**Finding the biaxial strain in the (0001) plane at which AlAsO4 (P3_121) reaches the wanted band gap**

Using HSE03 in VASP, I looked for the biaxial strain in the (0001) plane that brings the band gap of AlAsO4 (P3_121) to 5.33 eV, to within 0.01 eV. Before these calculations, the structures had been relaxed with PBE. I should say that runs are possible at 0, +1, +2 and +3 % and at nothing in between.

The first run was at 0 %, with a result of 5.43 eV. Next comes +2 %, with a result of 5.36 eV. The reason for this choice is that the first run, at an end of the available settings, gave a value that was too high, which leaves only one side open. Drawing a straight line through the last two results puts the target at roughly +2.9 %. The closest setting I could use was +3 %, and it gave 5.32 eV. This result is close enough to 5.33 eV, so no further runs are needed. The search took three runs in total.